Biaxial strain in the (11-20) plane as a control parameter for the volume per atom of Zn (hcp)

The biaxial strain in the (11-20) plane at which the volume per atom of Zn (hcp) reaches 13.94 Å³, within 0.07 Å³, was determined from LDA calculations performed with CP2K 2026.2. No runs are possible at settings other than 0, +1.5, +3 and +4.5 %.

At 0 %, a value of 13.79 Å³ was obtained. The value obtained so far was too low. Since stretching a crystal usually gives it more volume, the search moved to +1.5 %, which gave 14.12 Å³. Although the target of 13.94 Å³ is bracketed by the results for the neighbouring settings 0 % and +1.5 %, both deviate from it by more than the tolerance. The best agreement is found for 0 %, with 13.79 Å³. By linear interpolation, the target would be reached at roughly +0.7 %.